Our question: at what biaxial strain in the (0001) plane does the mean nearest-neighbour distance of Zr5C2N3 (R-3m) reach 2.293 Å, within 0.001 Å? We answer it with PBE calculations in VASP. We can only run the calculation at a fixed set of settings. These are -2.25, -1.5, -0.75 and 0 %.

We begin with a run at 0 %. It returns 2.309 Å.

Physics tells us that stretching a crystal usually moves its atoms apart. The value is too high, so we step to -1.5 %. The result is 2.294 Å. That meets the tolerance. No further runs are needed.